## Target mean nearest-neighbour distance of NbS (NiAs type) and the corresponding strain along [1-100] under uniaxial stress

A mean nearest-neighbour distance of 2.4927 Å, within 0.0007 Å, was sought for NbS (NiAs type) by varying the strain along [1-100] under uniaxial stress. All runs were performed with HSE12 in the unnamed code. Runs are restricted to the settings -3, -1.5, 0, +1.5 and +3 %.

Initially, a value of 2.5030 Å was obtained at 0 %. Because stretching a crystal usually moves its atoms apart, a value that is too high indicates on which side the next setting should lie. Accordingly, −3 % was tried, with a result of 2.4922 Å.

This lies within the tolerance, and the search was ended after two runs. Interpolation between the runs places exactly 2.4927 Å at about −2.86 %.